Screening of crystals of space group C2/m for a target linear thermal expansion coefficient at 300 K

The aim of this search is to identify, among 12 crystals of space group C2/m, one whose linear thermal expansion coefficient at 300 K equals 21.2 ×10⁻⁶/K to within 0.7 ×10⁻⁶/K. Each candidate was calculated individually with VASP 6.6.1 at the PBEsol level. Each candidate's bulk modulus is already known from earlier calculations, and the values are tabulated as follows.

```
candidate   bulk modulus (GPa)
Cs2KLa3S6                 40.5
BaMg2BiAs                 41.2
Lu2Si2O7                 153.7
AlCu3Rh2O6               183.6
In2Cu3RhO6               147.9
YTlTeS                    41.1
Na2LiCo3O6               154.2
TlBiTeSe                  38.2
NaLi2Rh3O6               129.0
Na2LiY3S6                 49.3
K3LaY2Te6                 28.9
NaLi2Y3S6                 50.4
```

For crystals of space group C2/m, earlier calculations indicate that the linear thermal expansion coefficient at 300 K is mostly smaller where the bulk modulus is higher. This relation informed the order in which candidates were examined.

The first candidate is NaLi2Rh3O6, for which the linear thermal expansion coefficient at 300 K comes out at 16.0 ×10⁻⁶/K. As the result falls short of the target, we turned to NaLi2Y3S6, whose bulk modulus is lower (50.4 GPa). The calculated value is 21.8 ×10⁻⁶/K. This crystal is therefore the one sought, and the search ends here.